Among 10 crystals of two elements, we look for one whose density comes to 8.78 g/cm³, allowing 0.10 g/cm³ either way. We calculate the density with MACE-MPA-0 in MACE, one crystal at a time. The following table gives the mean atomic mass of each candidate. These values are known before the search begins.

| candidate | structure | mean atomic mass (u) |
|---|---|---|
| InBi | Immm | 161.9 |
| ZrFe2 | cubic Laves | 67.6 |
| Mo2C | Pnnm | 68.0 |
| Ga3Ni2 | P-3m1 | 65.3 |
| TiIn | R-3m | 81.3 |
| Al2Ir | P4/mmm | 82.1 |
| MoSi | Cmmm | 62.0 |
| SiGe | C2/m | 50.4 |
| PdO | rock salt | 61.2 |
| TeO2 | P4_12_12 | 53.2 |

Earlier calculations on crystals of two elements show a trend that guides our choice: crystals of this kind with a higher mean atomic mass mostly have a higher density.

We start with Mo2C, whose density comes out as 9.14 g/cm³. The result is above the target. Moving to a lower mean atomic mass leads to PdO, whose mean atomic mass is 61.2 u. The calculation gives 8.81 g/cm³. That is within the tolerance, which means we have found the crystal we wanted.